For TiAl2Cu (Imm2), I searched for the strain along [010] under uniaxial stress that gives a density of 4.469 g/cm³, within 0.005 g/cm³. The runs used PBE in VASP. At the moment the only settings I can compute are 0, +1.5, +3 and +4.5 %.

At 0 %, the first result is 4.539 g/cm³. Right now the value is too high. Since stretching a crystal usually lowers its density, I moved to +3 %. The value there is 4.469 g/cm³. That is within the tolerance, so the search stops here.